Question: at which pressure does the lattice parameter a of GaB2SbN2 (Cm) reach 6.68 Å, within 0.01 Å? Calculations with rVV10 in the unnamed plane-wave code answer it. We can run at 0, 2, 4 and 8 GPa only.

The search starts at 0 GPa, which gives 6.85 Å. Because pressure usually shortens the lattice parameters, a value that is too high points to 2 GPa as the next setting. It gives 6.78 Å.

A straight line through the last two runs reaches the target at about 4.9 GPa. The nearest available setting, 4 GPa, gives 6.73 Å. The last step went the right way but not far enough, so the next run goes further, to 8 GPa: 6.68 Å. This is within tolerance of the target, so the search ends.

In order of execution, the runs described above were:

```
pressure (GPa)  a (Å)
0                6.85
2                6.78
4                6.73
8                6.68
```